### Determination of the pressure at which Si3Ge (P-4m2) attains a given density

The density of Si3Ge (P-4m2) is to be brought to 3.242 g/cm³, with a tolerance of 0.010 g/cm³, by varying the pressure. All values are obtained from PET-MAD-S 1.6 calculations in UPET. It is assumed that runs are possible at 0, 1.5, 3 and 6 GPa and at no other settings.

The first run, at 1.5 GPa, gives 3.192 g/cm³. The next setting is fixed by the observation that pressure raises the density. As the present value is too low, the run is made at 3 GPa. It gives 3.244 g/cm³. The target of 3.242 g/cm³ is thus met within the tolerance, and the search is complete after two runs. If the results are interpolated, exactly 3.242 g/cm³ is expected at about 2.94 GPa.